The question addressed here is which pressure yields a minimum direct gap of 1.57 eV for ScInN2 (R3m), within 0.01 eV. It is answered by LDA calculations in GPAW. Structural relaxation was carried out with PBEsol before the calculations reported here. The settings accessible to the calculations are restricted to 0, 2.5, 5 and 10 GPa.

At 2.5 GPa, a value of 1.41 eV is obtained. The result falls short of the target. The direction of change cannot be inferred from one run alone, so a second run is made at 0 GPa. It gives 1.35 eV. A straight line through the last two results reaches the target at about 9.2 GPa. The nearest available setting, 10 GPa, gives 1.57 eV. The result therefore agrees with the target of 1.57 eV within the tolerance, so no further runs were made. In total, three runs were required.